Selection of a crystal from crystals of four elements by its effective electron mass

We search among 13 crystals of four elements for a crystal with an effective electron mass of 0.52 mₑ, within 0.02 mₑ. We calculate the effective electron mass for one candidate at a time with PBEsol in the unnamed code.

We list the band gap of all candidates, taken from earlier calculations, in the table below.

```
candidate           band gap (eV)
Ga3AsP2O12 (C2)              3.82
Ba8As4H2O (I4/mmm)           0.56
CsTlSnCl6 (F-43m)            2.45
BaHfAl2O6 (P4/mmm)           2.08
BaCaZr2O6 (Amm2)             3.37
Li2ScGaO4 (C2/m)             3.83
LiAl10CuO16 (P2/m)           0.54
Sr2NbBiO6 (Pmm2)             1.39
GaCd2AgS4 (I-42m)            0.89
LiRePb2O6 (Fm-3m)            1.23
ScGa2In3N6 (Cm)              0.82
LaGa2Ag3O6 (C2/m)            1.05
NaZr2BiO6 (R3)               3.20
```

For crystals of four elements, a larger band gap mostly goes with a larger effective electron mass in earlier results. We use this trend to choose the next candidate.

We start with ScGa2In3N6 and obtain an effective electron mass of 0.13 mₑ. This is too low, so we turn to a crystal with a larger band gap: BaHfAl2O6, with a band gap of 2.08 eV, gives 0.53 mₑ. With this result inside the tolerance, the search identifies this crystal and concludes after two runs.